We looked for a crystal among 10 crystals of three elements whose volume per atom is 8.90 Å³, within 0.60 Å³, calculating one candidate at a time using r2SCAN in GPAW. The mean atomic mass of every candidate is already known and is listed below.

<table>
<tr><th>candidate</th><th>mean atomic mass (u)</th></tr>
<tr><td>GaCuS2 (I-42d)</td><td>49.35</td></tr>
<tr><td>Ti3NbSi8 (Amm2)</td><td>38.43</td></tr>
<tr><td>LiMgSb (half-Heusler)</td><td>51.00</td></tr>
<tr><td>GaAl3N4 (Pm-3m)</td><td>25.84</td></tr>
<tr><td>AlGaCu (half-Heusler)</td><td>53.42</td></tr>
<tr><td>TlAg2Se2 (I4/mmm)</td><td>115.61</td></tr>
<tr><td>AlNiCu (half-Heusler)</td><td>49.74</td></tr>
<tr><td>LiPF6 (R-3)</td><td>18.99</td></tr>
<tr><td>CaY2Se4 (spinel)</td><td>76.25</td></tr>
<tr><td>TiOsTe (half-Heusler)</td><td>121.90</td></tr>
</table>

For crystals of three elements, previous calculations suggest a simple rule: where the mean atomic mass is higher, the volume per atom is mostly larger. The next candidate is picked accordingly.

Starting with TlAg2Se2, the calculated volume per atom is 24.51 Å³. That is too high, so a crystal with a lower mean atomic mass comes next: GaAl3N4, with a mean atomic mass of 25.84 u. It gives 8.63 Å³. The search is finished: this is the crystal that was sought, found after two runs.